Determination of the biaxial strain in the (0001) plane that sets the volume per atom of TaSiC2 (P6_3mc)

Question: at which biaxial strain in the (0001) plane does the volume per atom of TaSiC2 (P6_3mc) reach 12.42 Å³, within 0.02 Å³? Calculations with PET-MAD-S 1.6 in UPET are used to answer it. Only the settings 0, +0.75, +1.5 and +2.25 % are accessible to the calculations.

Starting point: 0 %, with a result of 12.23 Å³. The current value is too low. Since stretching a crystal usually gives it more volume, the next run moves to +1.5 %, which gives 12.49 Å³.

The last two runs define a straight line that meets the target at about +1.10 %. At +0.75 %, the nearest setting available, the result is 12.37 Å³. Between +0.75 % and +1.5 % there is no further setting, and the target of 12.42 Å³ lies between their two results. Neither result is within the tolerance. The best available result is 12.37 Å³ for +0.75 %. A straight line through both results crosses 12.42 Å³ at about +1.06 %.